Which of these 11 films that contain tellurium comes to an electron affinity of 3.817 eV, within 0.030 eV? Each is calculated in turn with PBE using the unnamed plane-wave code.

The candidates and their band gaps, as found in earlier calculations, are these:

```
candidate         crystal structure    film  band gap (eV)
ZnBe3TeSe2S(010)                 Cm  15.2 Å           1.70
Cd5Te4Se(010)                   R3m   6.9 Å           1.43
SnPbTeS(11-20)                  R3m   6.6 Å           0.47
Hg5Te2S3(11-20)                 R3m   4.4 Å           1.35
Mg4TeSe3(11-20)                 R3m   6.5 Å           2.32
Bi2Sb2Te5Se(010)                 Cm   4.3 Å           1.52
ZnCd4Te5(100)                  Imm2   4.6 Å           2.00
MgCd3HgTe5(100)                Imm2   9.4 Å           1.21
In2Te2S(010)                     Cm   8.5 Å           1.32
CaTiTeO2(11-20)                P3m1   5.5 Å           0.81
MgCdTe2(11-20)                  R3m  11.6 Å           1.73
```

Earlier results for films that contain tellurium show that those with a larger band gap mostly have a smaller electron affinity. This guides the choice among the candidates.

First comes Hg5Te2S3(11-20), whose electron affinity is 3.974 eV.

Too high. The next candidate should have a larger band gap, so we take ZnBe3TeSe2S(010) (1.70 eV). Its result is 3.966 eV.

The last value is too high. A larger band gap points to ZnCd4Te5(100), at 2.00 eV, which gives 3.413 eV.

Based on a straight line through the last two values, the target lies at a band gap of approximately 1.78 eV. The closest candidate not yet calculated is MgCdTe2(11-20), at 1.73 eV, and its result is 3.796 eV.

The search stops here, since this crystal meets the requirement. It took four runs.